## As2Te3 (single layer): band gap as a function of biaxial strain in its plane

This entry seeks the biaxial strain in its plane at which As2Te3 (single layer) has a band gap of 1.543 eV. A deviation of 0.006 eV is accepted. The runs use PBE0@PBE in GPAW. These calculations start from structures relaxed with PBEsol. Each run must use one of the settings -0.8, 0, +0.8 and +1.6 %.

Starting at +1.6 % gives a value of 1.458 eV. The opening run used the extreme setting at one end. Its value lay below the target. The remaining candidates all lie on one side of it. Of these, +0.8 % comes next. It yields 1.500 eV.

Drawing a straight line through the last two results gives about −0.02 %. The closest setting available is 0 %. It yields 1.542 eV. This lies within the tolerance, and the search ends.